Volume per atom of crystals of space group I-4m2: search for a target value

Calculations with PBEsol in VASP 6.6.1 were made, one candidate at a time, to find which of 14 crystals of space group I-4m2 had a volume per atom of 19.75 Å³ within 0.70 Å³. Each candidate's mean atomic mass, known beforehand, is given in the table below.

| candidate | mean atomic mass (u) |
|---|---|
| SnSb | 120.23 |
| CdHg4Se5 | 130.96 |
| In2BSb3 | 100.95 |
| LiNb2InN4 | 45.45 |
| Al3Ga2In2Sb7 | 93.03 |
| InPtSn | 142.87 |
| SmGa2FeNi | 80.87 |
| NbMnC | 53.29 |
| YTaO4 | 55.64 |
| DyNbS4 | 63.94 |
| LaV2BiO8 | 48.15 |
| BaCoNiAs2 | 80.96 |
| ZrSnO4 | 45.66 |
| CaMnFeBi2 | 113.76 |

Previous results for crystals of space group I-4m2 indicated that the volume per atom mostly rose with the mean atomic mass, those with a higher mean atomic mass having a larger volume per atom. The search followed this. The calculation for LaV2BiO8, taken first, gave 14.61 Å³. Since the value fell short of the target, SmGa2FeNi, with its higher mean atomic mass of 80.87 u, was taken next, giving 16.53 Å³. Drawing a straight line through the last two results gave a mean atomic mass of about 135.74 u. CdHg4Se5, at 130.96 u, was closest among those left and gave 28.87 Å³. From the last two results, a linear estimate placed the target near a mean atomic mass of 93.94 u. The candidate closest to this, Al3Ga2In2Sb7 with 93.03 u, gave 30.54 Å³. With Al3Ga2In2Sb7, the result moved away from the target despite its mean atomic mass. The rule of thumb did not hold here, and the search went on. Being too high, the result pointed to a lower mean atomic mass. BaCoNiAs2 (80.96 u) was calculated next and gave 19.26 Å³. The crystal sought had been found, after five runs.